## Dependence of the band gap of SnPbO2 (P4mm) on the number of layers

Calculations with rev-vdW-DF2, performed in CP2K, are used to find the number of layers at which SnPbO2 (P4mm) has a band gap of 2.737 eV, allowing a deviation of 0.100 eV. Calculations are available only at the settings 1, 2, 3 and 4 layers.

Starting at 2 layers, the calculation produces 1.269 eV.

The value is below the target, and one result alone does not indicate the direction to go. A second run at 1 layer gives 2.787 eV.

Since this value is within the tolerance of the target value, no further runs are needed.